We look for the biaxial strain in the (0001) plane that brings the density of InSb (wurtzite) to 5.908 g/cm³, allowing a tolerance of 0.020 g/cm³. The calculations use LDA in VASP. Calculations are available only at -2, -1, 0, +1 and +2 %, so the answer has to be one of these settings.

The first run, at 0 %, gives 5.830 g/cm³. At present the result is too low. We know that stretching a crystal usually lowers its density, and this points towards -2 %. That setting gives 6.003 g/cm³.

From a straight line through the two latest points, the target should lie at roughly -0.9 %. A run at -1 %, the nearest setting to this, yields 5.916 g/cm³. That is close enough to 5.908 g/cm³, and the search stops after three runs.